The task in this entry is to find the pressure at which the lattice parameter a of GaBN2 (Pmm2) comes to 2.7698 Å, with a tolerance of 0.0008 Å. I use LDA in GPAW. Only the settings 0, 1.5, 3 and 4.5 GPa are open to calculation.

A first calculation at 0 GPa yields 2.7760 Å. The value so far is too high. Since pressure usually shortens the lattice parameters, I move to 1.5 GPa, which gives 2.7700 Å. This result lies close enough to 2.7698 Å, and the search ends after two runs.